The question here concerns AlBiO3 (R3m): what biaxial strain in the (0001) plane brings its mean nearest-neighbour distance to 1.9467 Å, give or take 0.0010 Å? Calculations with revTPSS, carried out in VASP 6.6.1, provide the answer. Runs can be made at -2.4, -1.2, 0, +1.2 and +2.4 %, but not at values in between or beyond these.

The search opens with a run at 0 %, and the result is 1.9530 Å.

The result up to this point is too high. It is known that stretching a crystal usually moves its atoms apart, so the setting has to be shifted accordingly, and with -1.2 % the calculation gives 1.9467 Å. With this result inside the tolerance, the search stops, having taken two runs in total.